At what strain along [001] under uniaxial stress does LiCu2F5 (Cmcm) reach a volume per atom of 11.91 Å³, within 0.01 Å³? Calculations with PBEsol in the unnamed code can answer that, as follows. The set of settings is fixed at -1.2, 0, +1.2 and +2.4 %, and runs outside that set are not possible.

The first run, at 0 %, gives 11.98 Å³.
The value so far is too high. Since stretching a crystal usually gives it more volume, the next setting to try is −1.2 %, which gives 11.90 Å³.
This result is close enough to 11.91 Å³, and the search ends after two runs.